This search looks for the share of S replaced by Se that brings the Young's modulus of NaInS2 (R-3m) to 73.3 GPa within 0.7 GPa, using VASP 6.6.1 with PBEsol. The settings available for a run are 0, 25, 75 and 100 %, and nothing in between.

Running at 0 % first, we obtain 77.2 GPa.

With the first run at the end of the range already too high, every remaining candidate lies on one side. The workflow picks 75 % and obtains 65.7 GPa.

A straight line through the last two runs reaches the target at about 25 %. The nearest available setting is 25 %, which gives 72.8 GPa.

That is close enough to 73.3 GPa, and the search ends after three runs.